# How the density of InP (zinc blende) responds to share of In replaced by B

The target is a density of 3.8 g/cm³ for InP (zinc blende), with a tolerance of 0.1 g/cm³. The setting varied is the share of In replaced by B. Each run uses PBEsol in VASP. Runs were possible only at the settings 0, 25, 50, 75 and 100 %.

We begin at 100 %. The result is 3.0 g/cm³.

Since the first setting lies at one end of the range, a result that is too low leaves only one side open. The search moves to 75 %. This run gives 3.9 g/cm³.

This value meets the target of 3.8 g/cm³ within the tolerance. The search is complete.

By interpolation, the setting for exactly 3.8 g/cm³ is about 77.8 %.